The question addressed here is which pressure gives Ga2Ge2Te5 (P-3m1) a lattice parameter c of 16.187 Å, to within 0.030 Å. Runs are carried out with rVV10 in VASP. The set of permitted settings is limited to 0, 1, 2 and 3 GPa, and any run must use one of these.

A first calculation at 0 GPa returns 16.869 Å. It is known that pressure usually shortens the lattice parameters. With the present value too high, the search therefore moves to 2 GPa, which returns 16.393 Å.

On a linear estimate from the two most recent runs, the target lies near 2.9 GPa. A run at 3 GPa, the nearest available setting, gives 16.190 Å. The target is reached to within tolerance, and the search ends.